Target: a mean nearest-neighbour distance of 2.3966 Å for Si2Ge (C2/m), within 0.0010 Å. Setting to vary: strain along [100] under uniaxial stress. Each value is calculated with PBE in GPAW. Runs are possible only at -3, -1.5, 0, +1.5 and +3 %.

At 0 %, the first run gives 2.3873 Å. The current result is too low. We know that stretching a crystal usually moves its atoms apart. So we move to +1.5 %. The result there is 2.3923 Å. A straight line through the last two runs reaches the target at about +2.8 %. The nearest available setting is +3 %. It gives 2.3971 Å. This is within the tolerance. The search ends after three runs.